The aim is to find the biaxial strain in the (010) plane at which GaIn2Sb2As (Imm2) has a density of 5.269 g/cm³ within 0.010 g/cm³, using PET-OMat-S calculations in UPET 0.3.1. Runs are available only at 0, +1.2, +2.4 and +3.6 %.

At 0 %, the starting point, the result is 5.357 g/cm³. The current value is too high, and stretching a crystal usually lowers its density. This points to +1.2 % as the next setting. It gives 5.269 g/cm³. The result matches the target of 5.269 g/cm³ within the tolerance, so the search stops after two runs.